We seek the biaxial strain in the (001) plane at which the density of MoAs (I4_1md) equals 8.91 g/cm³ to within 0.01 g/cm³. The calculations use PET-OMAD-S as implemented in UPET. Runs are limited to -1, -0.5, 0, +0.5 and +1 %, and no intermediate settings are available.

The first run, at 0 %, gives 8.94 g/cm³.

So far the value is too high. It is known that stretching a crystal usually lowers its density. The search therefore moves to +0.5 %, which gives 8.91 g/cm³.

This agrees with the target of 8.91 g/cm³ within the tolerance, and the search ends after two runs.